# Setting the mean nearest-neighbour distance of Ga2GeBi2Te7 (P3m1) through the biaxial strain in the (0001) plane

The task is to find the biaxial strain in the (0001) plane at which Ga2GeBi2Te7 (P3m1) has a mean nearest-neighbour distance of 2.9721 Å, within 0.0020 Å. I use rev-vdW-DF2 calculations in Quantum ESPRESSO for it. The available runs cover -1.5, -0.75, 0, +0.75 and +1.5 %, with nothing in between.

My first run is at 0 %. It gives 2.9532 Å.
The value so far is too low. Since stretching a crystal usually moves its atoms apart, I move to +0.75 %, which gives 2.9635 Å.
A straight line through the last two results points to about +1.38 %. I run +1.5 %, the closest setting available, and it gives 2.9728 Å.
That result is close enough to 2.9721 Å, and the search ends after three runs.